Goal: find which of 10 crystals that contain zinc has a formation energy of -2.068 eV/atom, within 0.080 eV/atom. Candidates are calculated one at a time with SevenNet-0 in SevenNet.

The mean atomic mass of each candidate is already known:

```
candidate           mean atomic mass (u)
ZnCdSnO4 (Pmma)                     51.5
ZnInNiSb (P3m1)                     90.2
ZnHgSe2 (P3m1)                     106.0
MgZnO2 (Pmn2_1)                     30.4
ZnBeO2 (I-42d)                      26.6
CaMg2ZnCd2O6 (Cm)                   39.6
ZnSn2Te3 (P-3m1)                   114.3
CdZnS2 (P3m1)                       60.5
MnZnCrAl9 (P-6m2)                   34.6
KZn2 (cubic Laves)                  56.6
```

Earlier results show that for crystals that contain zinc the mean atomic mass and the formation energy mostly rise together: a higher mean atomic mass, a higher formation energy. The choice follows this rule.

The first calculation, for MnZnCrAl9, gives -0.102 eV/atom. The result is above the target, so the next candidate has a lower mean atomic mass. ZnBeO2, at 26.6 u, gives -2.095 eV/atom. This crystal fits the target within tolerance, so the search stops here.